This report covers a search among 12 crystals of space group R3m for a density of states near the Fermi level of 0.72 states/eV per atom within 0.02 states/eV per atom. Each candidate is calculated separately with PBE in CP2K.

Earlier calculations give the following values of volume per atom for the candidates.

| candidate | volume per atom (Å³) |
|---|---|
| ZnCoSi2As2 | 16.73 |
| Si2GeSn2 | 27.18 |
| HfNbSiC | 14.93 |
| In4AsP2N | 24.74 |
| CaZrCu2Sn2 | 22.12 |
| CdRuAsP | 22.25 |
| Al2CuAg | 15.67 |
| Ga3In2As4N | 23.47 |
| ZnSnBi2 | 36.28 |
| InB4Sb5 | 21.90 |
| TaWCN | 10.82 |
| Pt4Si3Ge | 15.60 |

Earlier results for crystals of space group R3m show that those with a larger volume per atom mostly have a lower density of states near the Fermi level. This guides the choice of candidates.

Run 1: Al2CuAg, 0.29 states/eV per atom.

Too low. Moving to a smaller volume per atom, HfNbSiC (14.93 Å³) is calculated and yields 0.71 states/eV per atom.

This crystal meets the target, and no further candidates need to be checked.